The aim is to find the strain along [001] under uniaxial stress at which the volume per atom of BaSrTi2O6 (Pmm2) reaches 12.490 Å³, within 0.010 Å³. Calculations with PBEsol in Quantum ESPRESSO 7.5 answer this. The search is restricted to 0, +0.8, +1.6 and +2.4 %, since runs are possible at these settings alone.

A first calculation is made at 0 %. It yields 12.287 Å³. The value obtained so far was too low. It is known that stretching a crystal usually gives it more volume. The next run therefore used +0.8 %, on the side this points to. It gave 12.343 Å³. Drawing a straight line through the last two points places the target near +2.90 %. At +2.4 %, the nearest setting, the result is 12.484 Å³. The target was 12.490 Å³, and this result lies within the tolerance. The search therefore ends.